Finding the right pressure for the mean nearest-neighbour distance of VW4Si10 (I4/mmm)

We looked for the pressure that brings the mean nearest-neighbour distance of VW4Si10 (I4/mmm) to 2.577 Å, with a tolerance of 0.002 Å, using PBE in SIESTA. Our choice was restricted to the settings we could actually run, which were 0, 2, 4, 6 and 8 GPa.

We started at 8 GPa and got 2.562 Å. So far the value is too low. We know that pressure usually brings the atoms closer together, so the next step was 6 GPa, which gave 2.569 Å.

Drawing a straight line through the last two results puts the target near 3.7 GPa, so we ran the closest available setting, 4 GPa, and got 2.576 Å. That does it. 4 GPa gives 2.576 Å, and we reached the target of 2.577 Å in three runs.